Calculations with SevenNet-l3i5 in SevenNet are used to find which of 13 bismuth-doped crystals reaches a change in volume per atom of 3.02 %, within 0.20 %. We go through the candidates one by one. We start from values found in earlier calculations. The following table gives the distance to the site's neighbours for each candidate.

| candidate | crystal structure | defect | mean distance to neighbours (Å) |
|---|---|---|---|
| MgTe | wurtzite | Bi-doped, −0.5% biaxial strain in the (0001) plane, cell of 36 atoms | 2.864 |
| SiGe | P-6m2 | Bi-doped, +0.8% biaxial strain in the (0001) plane, cell of 36 atoms | 2.682 |
| Zn2SiGeAs4 | I-4 | Bi-doped, cell of 32 atoms | 2.792 |
| Ti | P6/mmm | Bi-doped, cell of 36 atoms | 2.954 |
| CaSe | rock salt | Bi-doped, cell of 32 atoms | 2.999 |
| Si3Ge2SnN8 | Pm | Bi-doped, cell of 28 atoms | 2.152 |
| HfGeO4 | P6_3mc | Bi-doped, cell of 36 atoms | 2.148 |
| La3FeO6 | R3 | Bi-doped, cell of 40 atoms | 2.412 |
| Si3Ge3SnC | Cm | Bi-doped, cell of 32 atoms | 2.597 |
| HfTi4N4 | I4/m | Bi-doped, cell of 36 atoms | 2.499 |
| SiGe2Sn | P3m1 | Bi-doped, cell of 36 atoms | 2.748 |
| ScAuSn | half-Heusler | Bi-doped, cell of 24 atoms | 2.884 |
| LaAlO3 | R-3c | Bi-doped, cell of 40 atoms | 2.259 |

Among bismuth-doped crystals, a larger distance to the site's neighbours has mostly gone with a smaller change in volume per atom in earlier results. This helps us decide which candidate to try. The first candidate is Bi-doped CaSe, which gives 0.14 %. That is too low, so next we pick a crystal with a smaller distance to the site's neighbours: Bi-doped Si3Ge3SnC, at 2.597 Å. It gives 0.81 %. Too low. To bring the value up, we move to a smaller distance to the site's neighbours. The next candidate is Bi-doped LaAlO3 with 2.259 Å, and it gives 6.99 %. From the last two points, a straight line gives a distance to the site's neighbours of about 2.476 Å for the target. We pick Bi-doped HfTi4N4, whose distance to the site's neighbours of 2.499 Å is nearest, and obtain 3.09 %. That value is near enough to the target, and we stop here with this crystal.